I sought the pressure at which the density of K2TaCl6 (Fm-3m) comes to 3.66 g/cm³ with a tolerance of 0.02 g/cm³, running PBEsol calculations in VASP at several settings. Calculations are available only at the following settings: 0, 0.5, 1 and 2 GPa.

A first calculation at 0 GPa yields 3.35 g/cm³.

The search has so far produced a value that is too low. As pressure raises the density, the setting to try next is 1 GPa. Its result is 3.52 g/cm³.

A linear estimate from the last two results places the target near 1.82 GPa. I therefore ran at 2 GPa, the closest setting available, which gives 3.66 g/cm³.

That is close enough to 3.66 g/cm³, and the search is complete.